Selection from crystals that contain zirconium by band gap

Here the question is which of 11 crystals that contain zirconium reaches a band gap of 1.150 eV within 0.100 eV, answered by calculating one candidate at a time with r2SCAN in Quantum ESPRESSO. Before these calculations, the structures had been relaxed with PBE. For each candidate, the known mean atomic mass is given in the following table.

| candidate | mean atomic mass (u) |
|---|---|
| ZrO2 (P4_2/nmc) | 41.07 |
| ZrS2 (P4_2/nmc) | 51.78 |
| ZrMnO3 (R3c) | 38.83 |
| ZrH2 (fluorite) | 31.08 |
| ZrHfTi2S8 (Cmm2) | 51.83 |
| ZrHfNbNiSi4 (Pm) | 66.71 |
| ZrHfPt6B (P4mm) | 161.22 |
| ZrTiO4 (I-4m2) | 33.85 |
| ZrTiO4 (Cmmm) | 33.85 |
| ZrWN2 (P-3m1) | 75.77 |
| ZrNb5 (P2/m) | 92.63 |

The choice of candidates was guided by earlier results for crystals that contain zirconium, in which those with a higher mean atomic mass mostly show a smaller band gap. Calculation starts with ZrTiO4 (I-4m2), which gives 2.715 eV. As the value is above the target, ZrHfNbNiSi4 is chosen next for its higher mean atomic mass of 66.71 u, and it gives 0.000 eV. A straight line through the last two results puts the target at a mean atomic mass of about 52.79 u. Of the remaining candidates, ZrHfTi2S8 comes nearest (51.83 u) and gives 0.337 eV. Below target. Next is ZrMnO3, chosen for its lower mean atomic mass (38.83 u), with the result 3.312 eV. From a straight line through the two most recent results, the target corresponds to a mean atomic mass of roughly 48.28 u. The nearest remaining candidate, ZrS2 (51.78 u), gives 1.190 eV. This matches 1.150 eV within the tolerance, and the search ends with this crystal.